Goal: find the pressure at which the band gap of GaAlN2 (R-3m) reaches 3.33 eV, within 0.02 eV. Calculated with rSCAN in GPAW. Structures were relaxed beforehand with a different method, PBEsol. The available settings are 0, 3, 6 and 12 GPa. Nothing in between can be run.

First calculation at 0 GPa gives 2.94 eV. The value from the first run was too low. That run was already at an end of the available settings. So the search moves to the one side left. Next is 3 GPa, with 3.04 eV.

A line through the last two points hits the target near 11.7 GPa. Closest option is 12 GPa. Got 3.32 eV. This is within the tolerance of the target. The search ends.

All runs so far, in the order they were made:

```
pressure (GPa)  band gap (eV)
0                        2.94
3                        3.04
12                       3.32
```